This search concerns B2AsP (P-4m2): which share of B replaced by Al gives a maximum zone-centre vibration frequency of 416.4 cm⁻¹, within 20.0 cm⁻¹? Each run is an LDA calculation in CP2K. We can only run the calculations at 0, 25, 75 and 100 %.

We start at 0 % and get 772.5 cm⁻¹. The value from the first run, made at the extreme setting, is too high. With only one direction left, we take 25 % next. The result is 715.5 cm⁻¹. The last step went the right way but not far enough, so we go further, to 100 %. It gives 421.3 cm⁻¹. The result matches the target within the tolerance, so we stop here.